Using r2SCAN in VASP, we search for the strain along [11-20] under uniaxial stress that gives MgSe (wurtzite) a volume per atom of 26.12 Å³, within a tolerance of 0.01 Å³. In this set of calculations, runs are possible at -2.25, -1.5, -0.75 and 0 % and nowhere in between.

Starting at 0 %, we obtain 26.19 Å³. The current value is too high. From physics, stretching a crystal usually gives it more volume, so the search moves on to -0.75 %. The result is 26.12 Å³. That is within the tolerance, so the search ends here after two runs.